Tuning the minimum direct gap of BaSr2Sn3O9 (P4/mmm) by strain along [110] under uniaxial stress

We look for the strain along [110] under uniaxial stress that brings the minimum direct gap of BaSr2Sn3O9 (P4/mmm) to 3.389 eV, to within 0.010 eV, with HSE06@PBE calculations run in GPAW. Relaxation of the structures had been done earlier, with r2SCAN. You can run the calculation at 0, +0.8, +1.6 and +2.4 %, but at no other setting.

Starting point: 0 %, giving 3.579 eV.

The first run used an end setting of the range and its result was too high, so only settings on one side remain. The next is +1.6 %, which gives 3.393 eV.

That meets the target 3.389 eV within the tolerance. Search complete after two runs.